We vary the strain along [001] under uniaxial stress for LiTiWO5 (Amm2). The goal is a transverse strain of -0.28 %, within 0.05 %. The calculations use CHGNet 0.3.0 in the chgnet package. Settings in between cannot be run. The allowed settings are -1.5, -0.75, +0.75 and +1.5 %.

At -0.75 %, the first run gives 0.19 %. So far the result is too high. Since a crystal that is stretched in one direction usually shrinks across it, we move to +1.5 %. The result is -0.50 %.

A linear estimate from the last two runs points to about +0.78 %. We take the nearest setting, +0.75 %. The result is -0.29 %. The result agrees with -0.28 % within the tolerance. The search ends after three runs.